We search for the biaxial strain in the (0001) plane that brings the in-plane stress of HfTiBN (R3m) to -4.4 GPa within 0.4 GPa, using PBE in VASP. The setup permits calculations at -1, -0.5, +0.5 and +1 % and at no other settings.

At -0.5 %, the first run yields -2.2 GPa.

The current result is too high, and more stretching needs more tensile stress. The search therefore tries -1 % next and obtains -4.4 GPa. That result meets the tolerance, and the search ends after two runs.